The task is to determine the strain along [100] under uniaxial stress at which the uniaxial stress of Sn2SeS3 (Imm2) reaches -2.1 GPa, within 0.2 GPa. This is addressed by calculations with r2SCAN in VASP. Calculations are available only at the following settings: -2.4, -1.2, +1.2 and +2.4 %.

A first calculation at +2.4 % yields 1.7 GPa.

At this stage the result is too high. It is known that more stretching needs more tensile stress. The search therefore moves to +1.2 %, where the value is 0.9 GPa.

The linear estimate based on the last two runs is approximately -3.3 %. The closest setting that can be used is -2.4 %, and it yields -2.1 GPa.

The result is close enough to the target, and the search stops after three runs.

A summary of the runs, arranged in the order in which they were made, is given in the following table.

```
strain (%)  uniaxial stress (GPa)
2.4                           1.7
1.2                           0.9
-2.4                         -2.1
```